The aim was to find the biaxial strain in its plane at which the electron affinity of WS2 (single layer) reached 3.79 eV, within 0.05 eV. This was determined by calculations with HSE06 in VASP. The crystal structures had been relaxed beforehand with PBEsol. The runs were restricted to the following settings: 0, +1.2, +2.4 and +4.8 %.

At 0 %, the starting point, the result was 3.57 eV.

The first run, at an extreme setting, had fallen short of the target. With only one direction open, +1.2 % came next. Its result was 3.82 eV.

This lay within the tolerance, and no further settings were tried.

Interpolated between the runs, 3.79 eV itself would have been obtained at about +1.06 %.